For Si2GeC (Cm), find the biaxial strain in the (010) plane that gives a density of 4.03 g/cm³, within 0.01 g/cm³. Method PBE, program CP2K. Choice of setting is restricted to -3.6, -2.4, -1.2 and 0 %.

The first setting, 0 %, gives 3.84 g/cm³. Value too low. Because stretching a crystal usually lowers its density, the search moves to -2.4 %. Result: 3.97 g/cm³. A straight line through the last two runs reaches the target near -3.5 %. The nearest available setting is -3.6 %, which gives 4.03 g/cm³. This is within tolerance, and the search ends after three runs.